Target band gap: a search among sheets that contain nitrogen

This workflow searches 8 sheets that contain nitrogen for a band gap of 2.9 eV, accepting results within 0.1 eV. Each candidate is calculated in turn with GFN1-xTB in tblite. Earlier calculations give the following values of mean nearest-neighbour distance for the candidates.

\begin{tabular}{lrr}
\hline
candidate & form & mean nearest-neighbour distance (Å) \\
\hline
B3P2N & single layer & 1.5986 \\
B2AsN & single layer & 1.5932 \\
BN & turned 180°, B over B & 1.4452 \\
B6P5N & single layer & 1.7221 \\
B3PN2 & single layer & 1.5390 \\
B4PN3 & single layer & 1.5178 \\
B4P3N & single layer & 1.6638 \\
B6PN5 & single layer & 1.4817 \\
\hline
\end{tabular}

In earlier results for sheets that contain nitrogen, crystals whose mean nearest-neighbour distance is larger mostly have a band gap that is smaller. This trend steers the search.

We begin with B3P2N, which gives 0.8 eV. The result lies below the target. We therefore move to a smaller mean nearest-neighbour distance and try BN (1.4452 Å), which gives 3.7 eV. A straight line through the last two results puts the target at a mean nearest-neighbour distance of about 1.4875 Å. Of the remaining candidates, B6PN5 comes closest (1.4817 Å), and it gives 2.8 eV. This crystal meets the target of 2.9 eV, which concludes the search after three runs.